Among 13 crystals of space group Immm, the aim is to find one whose maximum zone-centre phonon frequency without LO shift equals 561.08 cm⁻¹ to within 20.00 cm⁻¹. Candidates are calculated one after another with PET-OMat-S in UPET 0.3.1. The table below lists the mean nearest-neighbour distance of every candidate, taken from earlier calculations.

```
candidate,mean nearest-neighbour distance (Å)
ZrW2N3,2.170
CoNi2Sn6,2.690
Zr2HfTi2N5,2.204
AlMo3,2.665
Co2Ni3Si10,2.311
Ni2Pd,2.542
Zr3HfO8,2.104
ZrNiGe2,2.472
Ca2CoO3,2.038
TiVSi2,2.538
V2MoN3,2.070
Mn2Fe3,2.484
Hf4TiSi5,2.633
```

Within crystals of space group Immm, earlier results link a larger mean nearest-neighbour distance to a smaller value of maximum zone-centre phonon frequency without LO shift in most cases. The candidates are chosen accordingly.

For ZrNiGe2, the first candidate, the calculation gives 291.00 cm⁻¹. The result lies below the target. The search therefore moves to ZrW2N3, whose mean nearest-neighbour distance is smaller at 2.170 Å, and obtains 687.80 cm⁻¹. A linear estimate from the last two results puts the target near a mean nearest-neighbour distance of 2.266 Å. The nearest remaining candidate is Co2Ni3Si10 (2.311 Å), which yields 392.67 cm⁻¹. A straight line through the last two results places the target at a mean nearest-neighbour distance of about 2.231 Å. Of the remaining candidates, Zr2HfTi2N5 comes closest with 2.204 Å, and it gives 574.33 cm⁻¹. With this result the search for a crystal matching 561.08 cm⁻¹ is complete.